**Adjustment of pressure to reach a chosen minimum direct gap for AlB2N3 (C2/m)**

At which pressure the minimum direct gap of AlB2N3 (C2/m) reaches 3.590 eV, within 0.009 eV, is determined below by a series of r2SCAN+rVV10 calculations in VASP 6.6.1. The available runs are restricted to the settings 0, 0.5, 1, 1.5 and 2 GPa.

The first run, at 1 GPa, gives 3.507 eV. The result lies below the target. To establish the direction, a second calculation is carried out at 0.5 GPa, which yields 3.463 eV. A linear estimate from the last two runs places the target near 1.94 GPa. The closest setting available, 2 GPa, yields 3.588 eV. With this result the target of 3.590 eV is met within the tolerance, and the search ends.

The following table summarises every run in the order in which it was carried out.

| pressure (GPa) | minimum direct gap (eV) |
|---|---|
| 1 | 3.507 |
| 0.5 | 3.463 |
| 2 | 3.588 |